The task: among 15 crystals of space group P2_1/c that contain phosphorus, find a crystal with a formation energy of −0.74 eV/atom, within 0.07 eV/atom. VASP 6.6.1 with PBE+U calculates one candidate after another.

For every candidate, we already know the mean atomic mass, listed here:

\begin{tabular}{lr}
\hline
candidate & mean atomic mass (u) \\
\hline
Na2EuP2C & 45 \\
Sr2GdAs2P4 & 67 \\
FeNi2P2O8 & 28 \\
NiPt2P2O10 & 45 \\
Fe2NiP2O8 & 28 \\
Co2NiP2O8 & 28 \\
LiNi2P2O8 & 24 \\
Mn3P2O8 & 27 \\
V2NiP2O10 & 26 \\
Cr3P2O8 & 27 \\
Mg2MnP2O8 & 23 \\
VCuPO4 & 30 \\
MnTlPO4 & 51 \\
V2FeP2O10 & 25 \\
V2CoP2O10 & 26 \\
\hline
\end{tabular}

Earlier results for crystals of space group P2_1/c that contain phosphorus guide the search. In these crystals, the formation energy is mostly higher when the mean atomic mass is higher.

We begin with V2CoP2O10 and obtain −2.49 eV/atom. A higher mean atomic mass should raise the value, so we try Sr2GdAs2P4 (67 u) and find −0.74 eV/atom. This crystal is therefore the one the search looks for.